**A target minimum direct gap: choosing among crystals of space group Pm that contain phosphorus**

Here the search runs over crystals, not settings: 12 crystals of space group Pm that contain phosphorus, each calculated in turn with HSE06 in VASP 6.6.1, until one has a minimum direct gap of 1.685 eV within 0.090 eV. All structures had first been relaxed with a separate method, r2SCAN. For guidance we use the mean atomic mass, which is known for all candidates:

```
candidate   mean atomic mass (u)
In2AsP                        84
Al3InPN3                      34
AlIn7Sb2P6                    79
Ag6AsPS8                      63
Al4PN3                        23
Al2Ga2SbP3                    51
TaNb2PO10                     40
Al7GaP8                       32
B4PN3                         15
In3SbAsP                      95
In6As5P                       91
Nb2VPO10                      31
```

Earlier results for crystals of space group Pm that contain phosphorus show that those with a higher mean atomic mass mostly have a smaller minimum direct gap. We use this to guide the choice. First comes AlIn7Sb2P6: 0.381 eV. This lies below the target. A crystal with a lower mean atomic mass comes next, namely TaNb2PO10 (40 u), and the result is 2.999 eV. Draw a straight line through the last two results: it reaches the target at a mean atomic mass of about 60 u. Among those left, Ag6AsPS8 with 63 u is nearest. Its result is 1.857 eV. After three runs, we stop. The results and the search rule point to a mean atomic mass between 63 u and 79 u for the wanted crystal. No candidate left untried has a value there. The nearest we found was 1.857 eV, for Ag6AsPS8.